Search over pressure for a chosen band gap of SrZrO3 (cubic perovskite)

Question: at which pressure does the band gap of SrZrO3 (cubic perovskite) reach 4.983 eV, within 0.004 eV? I answer it with G0W0@PBE calculations in VASP. Structure relaxation was done earlier, with PBEsol. I can only run the calculations at 0, 1.5, 3 and 6 GPa.

The first setting I try is 0 GPa. Result: 4.963 eV. With the first run at an end of the range and its value too low, only settings on one side remain. I tried 3 GPa and got 5.011 eV.

A straight line through the last two runs reaches the target at about 1.2 GPa. The nearest available setting is 1.5 GPa, which gives 4.983 eV. That is inside the tolerance, and I need no further runs.